**Identifying a crystal with a given change in volume per atom among antimony-doped crystals**

To determine which of 12 antimony-doped crystals has a change in volume per atom of 3.5 % (tolerance 0.1 %), successive PBE calculations were performed in VASP, one candidate at a time.

For reference, the previously calculated distance to the site's neighbours of each candidate is given in the table.

| candidate | crystal structure | defect | mean distance to neighbours (Å) |
|---|---|---|---|
| Si | Cmcm | Sb-doped, cell of 36 atoms | 2.5987 |
| Cd2SnSe3 | P-3m1 | Sb-doped, cell of 24 atoms | 2.9310 |
| HfGeSn2O8 | Cmm2 | Sb-doped, cell of 24 atoms | 2.1139 |
| Ti2SnC | P6_3/mmc | Sb-doped, cell of 32 atoms | 3.0691 |
| InGaZnO4 | R3m | Sb-doped, cell of 28 atoms | 2.2077 |
| Al3Pd4Ge | R3 | Sb-doped, cell of 32 atoms | 2.9052 |
| Ge3N4 | P6_3/m | Sb-doped, cell of 28 atoms | 2.0509 |
| La2PbS4 | I-42d | Sb-doped, cell of 28 atoms | 3.1217 |
| SiGe2C3 | Cm | Sb-doped, cell of 36 atoms | 2.2342 |
| TiNb2MoN4 | P-6m2 | Sb-doped, cell of 32 atoms | 2.3012 |
| FeSe | NiAs type | Sb-doped, cell of 32 atoms | 2.6399 |
| AlAs | zinc blende | Sb-doped, cell of 54 atoms | 2.6216 |

Earlier data for antimony-doped crystals suggest that the distance to the site's neighbours and the change in volume per atom vary in opposite directions: where the distance to the site's neighbours is larger, the change in volume per atom is mostly smaller. The choice of candidates followed this pattern.

Sb-doped FeSe was calculated first, with a change in volume per atom of 1.2 %. With the result below the target, the search moved to Sb-doped Ge3N4, whose distance to the site's neighbours is smaller at 2.0509 Å, and obtained 3.5 %. This crystal thus satisfies the target of 3.5 % and concludes the search.